The biaxial strain in the (001) plane at which TaO2F (P4_2/mmc) reaches the wanted density

The question was at which biaxial strain in the (001) plane the density of TaO2F (P4_2/mmc) reaches 6.63 g/cm³, to within 0.04 g/cm³. I've tried to answer it with PBE calculations in VASP. I should mention that I'm limited to -3, -1.5, 0, +1.5 and +3 %, and runs at any other setting aren't possible.

To begin with I did a run at +3 % and got 5.92 g/cm³. So far the value had come out too low. As stretching a crystal usually lowers its density, the sensible next step was 0 %, and that run gave 6.26 g/cm³. A linear estimate from the last two points puts the target at roughly -3.3 %, so the next run was at -3 %, the closest available setting, giving 6.63 g/cm³. That falls within the tolerance, so no further runs were needed.